The target was a band gap of 5.215 eV, within 0.020 eV, for AlCl3 (single layer), to be reached by choosing the biaxial strain in its plane. The calculations were done with PBE in FLEUR MaX-R8.1. The calculations could be set up only at the following settings: 0, +1, +2 and +3 %.

The first calculation was done at 0 % and gave 5.505 eV. The value from the first run, made at the edge of the available settings, was too high. This left settings on one side only. +2 % came next and gave 5.324 eV. A straight line through the last two runs reached the target at about +3.2 %. The nearest available setting was +3 %, which gave 5.202 eV. The result matched the target of 5.215 eV within the tolerance, and no further runs were made.